Search of crystals of three elements for a target minimum direct gap

This memo records a search among 10 crystals of three elements for a minimum direct gap of 2.490 eV within 0.090 eV, calculating one candidate at a time with BLYP in Quantum ESPRESSO 7.5. Before these calculations, all structures had been relaxed with r2SCAN. Known mean atomic mass for all candidates:

| candidate | mean atomic mass (u) |
|---|---|
| InAlN2 (P3m1) | 42 |
| Mg2Hg3O5 (Imm2) | 73 |
| AlInP2 (R3m) | 51 |
| AlAgTe2 (I-42d) | 98 |
| GaAlN2 (P3m1) | 31 |
| MgZn2Te3 (P3m1) | 90 |
| Ge2SiN4 (P2_1/m) | 33 |
| YNbO4 (Cmmm) | 41 |
| NaNbO3 (R-3) | 33 |
| Cs2PdI6 (I4/mmm) | 126 |

Among crystals of three elements, mean atomic mass and minimum direct gap mostly move in opposite directions in earlier results: a higher mean atomic mass goes with a smaller minimum direct gap. The search uses this.

Candidate 1: GaAlN2. Result: 3.019 eV.

To bring the value down, a crystal with a higher mean atomic mass is taken: InAlN2, at 42 u. Its result is 0.702 eV.

Since the value falls short of the target, NaNbO3 is chosen next for its lower mean atomic mass of 33 u. Result: 4.149 eV.

The result is above the target, so the next candidate has a higher mean atomic mass: YNbO4, at 41 u. It gives 2.491 eV.

The target of 2.490 eV is met by this crystal, and the search stops here.